## Screening films that contain tellurium for a target electron affinity

One candidate at a time, the electron affinity of 11 films that contain tellurium is calculated with WC in SIESTA until one lies within 0.06 eV of 3.73 eV. Relaxation of the crystal structures had been done beforehand with PBE. Each candidate's band gap, known from earlier calculations, appears in the following table.

```
candidate          crystal structure   film  band gap (eV)
AgSnTeSe(11-20)                  R3m  8.4 Å           0.23
Zn5Te3Se2(11-20)                 R3m  4.3 Å           2.73
Cd3Hg2Te4Se(100)               I-4m2  4.6 Å           1.72
ZnCdTe2(11-20)                  P3m1  4.5 Å           2.66
MgCd2Te2Se(11-20)               P3m1  4.5 Å           2.49
MgZnCdTe3(11-20)                P3m1  6.8 Å           1.97
HgTe(10-10)                   P3_221  9.6 Å           0.88
HfReTe2S2(110)                  Imm2  5.3 Å           0.46
Ge2SnTe2S(010)                    Cm  6.3 Å           0.61
K2SiPbTe4(010)                  C2/m  8.4 Å           1.33
MgCd4TeS4(100)                 I-4m2  6.4 Å           1.25
```

The choice draws on earlier results for films that contain tellurium: those with a larger band gap mostly show a smaller electron affinity.

First in line is HfReTe2S2(110), whose electron affinity is 4.58 eV. Too high. Next comes Cd3Hg2Te4Se(100), whose band gap is larger, at 1.72 eV, and its result is 3.56 eV. According to a straight line through the last two points, a band gap of about 1.51 eV should meet the target. The closest remaining choice, K2SiPbTe4(010) at 1.33 eV, gives 2.96 eV. With K2SiPbTe4(010), the result moves away from the target, so the band gap cannot be all that matters. The search proceeds. Since the result is below the target, the next candidate has a smaller band gap. The choice is Ge2SnTe2S(010) (0.61 eV), which gives 4.18 eV. The last two results, joined by a straight line, point to a band gap near 0.88 eV. Next is HgTe(10-10), whose band gap of 0.88 eV is closest, and it gives 3.74 eV. Thus the crystal being looked for is found after five runs.